## Screening crystals of four elements for a target mean nearest-neighbour distance

One candidate at a time, the mean nearest-neighbour distance of 12 crystals of four elements is calculated with optB88-vdW in SIESTA 5.4.2 until one lies within 0.04 Å of 2.06 Å.

Already known for all candidates, the mean atomic mass is listed below.

```
candidate    structure  mean atomic mass (u)
HfTiCN          P4/mmm                  63.1
CsGeI2F             Pm                  95.7
Zn2InPN4           I-4                  41.6
Rb2Pt3Se2S2       Cmmm                 108.7
Sr2SnPbO6         C2/m                  59.7
La2TlCdAg4      P4/mmm                 128.3
Au2PTe3I2           Pm                 132.7
GeSnPb2Cl8        P2/m                  74.1
ScTi2AuO6        I-42m                  43.4
Pb4TeSeS2         P2/m                 137.4
CsLaTa2O6        Fm-3m                  73.0
ZnHgSeS            R3m                  94.3
```

In earlier results for crystals of four elements, the mean nearest-neighbour distance is mostly larger where the mean atomic mass is higher. This is used to choose the next candidate.

The first candidate is Sr2SnPbO6, with a mean nearest-neighbour distance of 2.20 Å.

Too high. Next comes ScTi2AuO6, whose mean atomic mass is lower, at 43.4 u, and its result is 2.05 Å.

Here the search stops, since this crystal meets the target within the tolerance.